### Dependence of the transverse strain of K4CdP2 (R-3m) on the strain along [11-20] under uniaxial stress and search for a target value

The question addressed here is which strain along [11-20] under uniaxial stress yields a transverse strain of 0.16 % for K4CdP2 (R-3m), within 0.04 %. It is answered by PBEsol calculations in CP2K 2026.2. The set of settings for which runs are possible is limited to -1.6, -0.8, +0.8 and +1.6 %.

Starting at −1.6 %, the calculation yields 0.39 %.

It is known that a crystal that is stretched in one direction usually shrinks across it. With the value so far too high, −0.8 % was therefore calculated next, giving 0.19 %.

This result meets the target within the tolerance. The search was accordingly concluded, two runs having been made in all.